## The band gap of crystals that contain antimony: a targeted search

The question is which of 10 crystals that contain antimony has a band gap of 1.296 eV, within 0.060 eV. We calculate the band gap for one candidate at a time, with LDA in GPAW. Structural relaxation was done beforehand, with r2SCAN.

The table below lists the mean atomic mass of each candidate, which is already known.

```
candidate     structure  mean atomic mass (u)
Ca2ScSbO6        P4/mmm                  34.3
Al5GaSb6             Cm                  77.9
AlGa2InSb4           Cm                  96.0
Al3Ga2InSb6          Pm                  88.8
Al2In2SbAsP2         Pm                  67.8
K3SbCl6           Fm-3m                  45.2
CaAlSbS             R3m                  55.2
CuSbS2             Pnma                  62.4
In6SbAs4P          P3m1                  95.1
InSb          NiAs type                 118.3
```

Earlier results for crystals that contain antimony show that those with a higher mean atomic mass mostly have a smaller band gap. This guides the choice of the next candidate. We start with K3SbCl6 and obtain a band gap of 3.198 eV. Too high. The next candidate should have a higher mean atomic mass, so we take In6SbAs4P, whose mean atomic mass is 95.1 u. Result: 0.000 eV. The last two results, on a straight line, point to a mean atomic mass of roughly 74.9 u. Among those left, Al5GaSb6 is closest (77.9 u). Result: 0.735 eV. A straight line through the last two results puts the target at a mean atomic mass of about 64.8 u. Of the remaining candidates, CuSbS2 (62.4 u) comes nearest. It gives 0.622 eV. The result for CuSbS2 moved away from the target, against the rule of thumb. So the mean atomic mass is not all that counts. We continue the search. Since we are below the target, we move to a lower mean atomic mass. CaAlSbS, at 55.2 u, gives 1.317 eV. This is within tolerance: CaAlSbS, with 1.317 eV (target 1.296 eV, five runs in total).